Searching crystals of four elements for a target minimum direct gap

Here I try to find, out of 11 crystals of four elements, one whose minimum direct gap is 0.6 eV within 0.1 eV. Each candidate is calculated separately with HSE06 in VASP. The table gives the volume per atom of each candidate, taken from earlier calculations.

```
candidate	structure	volume per atom (Å³)
Al2Ga4As3P3	P3m1	21.6
In4SeC2S	I-4	21.3
YMgNO	P4/mmm	12.6
Ti2SiGeO8	I-4m2	10.0
Li2ScInS4	P222_1	22.9
InCuSi2O6	R3	9.7
CaMg2AsP	P3m1	22.4
Cu2HgSiSe4	I-42m	22.8
Sr2NbAlO6	Fm-3m	11.7
LaGaAu2O4	C2/m	15.6
InCd2AuSe4	I-42m	28.3
```

For crystals of four elements, a larger volume per atom has mostly gone with a smaller minimum direct gap in earlier results, and this guided my choice.

Starting with Ti2SiGeO8, I obtain a minimum direct gap of 4.5 eV. The result is too high. I move to a larger volume per atom and try Li2ScInS4 (22.9 Å³), which gives 3.8 eV. To bring the value down, I pick InCd2AuSe4, with a larger volume per atom (28.3 Å³), and get 0.6 eV. With this result, the search is complete. This is the crystal I was after.